Using PET-MAD-S 1.6 in UPET 0.3.1, we calculate the maximum zone-centre phonon frequency without LO shift of 10 crystals of space group P3m1 one by one until one reaches 922.6 cm⁻¹, within 20.0 cm⁻¹. The following table collects the mean nearest-neighbour distance of the candidates from earlier calculations.

```
candidate   mean nearest-neighbour distance (Å)
Al3CuIrMo3                               2.5766
Zr2TaSi3C6                               1.9775
W2MoN3                                   1.9729
HfSi2Ge2C                                2.1897
Si5SnC6                                  1.8976
Ti2W3CN4                                 2.1442
LiCuBrCl                                 2.3798
GaAs3N4                                  1.9275
MgBeCd2Te4                               2.6778
NbVBC                                    1.9676
```

Within crystals of space group P3m1, the maximum zone-centre phonon frequency without LO shift has mostly been lower where the mean nearest-neighbour distance is larger, according to earlier results. This rule, limited to crystals of space group P3m1, steers the choice of candidates.

1. For Zr2TaSi3C6, the first candidate, the calculated maximum zone-centre phonon frequency without LO shift is 843.0 cm⁻¹.
2. That is too low, so the next candidate has a smaller mean nearest-neighbour distance: Si5SnC6, with 1.8976 Å. It gives 924.1 cm⁻¹.

This is close enough to 922.6 cm⁻¹, so this crystal is the answer to the search.